Searching crystals of space group F-43m for a target refractive index

Among 12 crystals of space group F-43m, I search for a refractive index of 2.261 within 0.030, using PBEsol in VASP for one candidate after another. Earlier calculations provide the minimum direct gap for each candidate, as follows.

```
candidate   minimum direct gap (eV)
Si5PbN8                         2.4
LiLaHfTiO6                      2.4
KBaNbPbO6                       1.5
MgSc4ZnO8                       3.5
NaBH4                           6.7
BaSrTiSnO6                      3.1
CaMgAl4O8                       4.7
TiCO4                           3.8
SrCaOsH6                        2.5
SrMgFeH6                        1.4
MgZnAl4O8                       4.4
HfSiO4                          4.9
```

I chose candidates with this in mind: among crystals of space group F-43m, earlier results show that the refractive index is mostly lower where the minimum direct gap is larger. For TiCO4, the first candidate, I get 1.800. Too low, so next comes KBaNbPbO6 with a smaller minimum direct gap of 1.5 eV, giving 2.392. That is too high, so I take a crystal with a larger minimum direct gap next: Si5PbN8, with 2.4 eV. It gives 2.522. The result for Si5PbN8 moved away from the target, against the rule of thumb, so the minimum direct gap is not all that counts. I continue the search. Since the value is above the target, I choose MgSc4ZnO8, whose minimum direct gap is larger at 3.5 eV. Its result is 2.069. A linear estimate from the last two results points to a minimum direct gap near 3.0 eV. The closest remaining candidate is BaSrTiSnO6, at 3.1 eV, which gives 2.264. After five runs, BaSrTiSnO6 reaches the target with 2.264.